Among 12 crystals with the wurtzite structure, a crystal with a band gap within 0.20 eV of 2.37 eV is sought. Each candidate is calculated in turn with HSEsol, using VASP. The geometries were taken from an earlier relaxation with PBEsol.

The following table lists the mean atomic mass of each candidate, which is already available.

| candidate | mean atomic mass (u) |
|---|---|
| AlP | 28.98 |
| GaAs | 72.32 |
| TaAs | 127.94 |
| AgCl | 71.66 |
| AgH | 54.44 |
| InSb | 118.29 |
| AlAs | 50.95 |
| HgSe | 139.78 |
| AlN | 20.49 |
| InAs | 94.87 |
| AlSb | 74.37 |
| BeO | 12.51 |

Since earlier results for crystals with the wurtzite structure mostly pair a higher mean atomic mass with a smaller band gap, the candidates are chosen accordingly.

We start with TaAs, which gives 0.00 eV. The result falls short of the target. The next candidate therefore has a lower mean atomic mass: InAs (94.87 u), which gives 0.39 eV. This lies below the target. With its lower mean atomic mass of 71.66 u, AgCl is calculated next and gives 2.50 eV. With a result inside the tolerance, this is the crystal sought, found after three runs.